Aim: find the share of In replaced by Al at which InSe (R3m) has a lattice parameter a of 6.71 Å, within 0.02 Å. The runs use r2SCAN+D3(BJ) in VASP. For reference, the available settings are 0, 25, 50, 75 and 100 %, and no others.

First run at 25 %: 6.84 Å. As the value is too high and a single run gives no direction, the next run is at 0 %. It comes out at 6.97 Å. Drawing a straight line through the last two points puts the target near 50 %. We run the nearest available setting, 50 %, and get 6.70 Å. That is within the tolerance of the target, so the search stops here after three runs.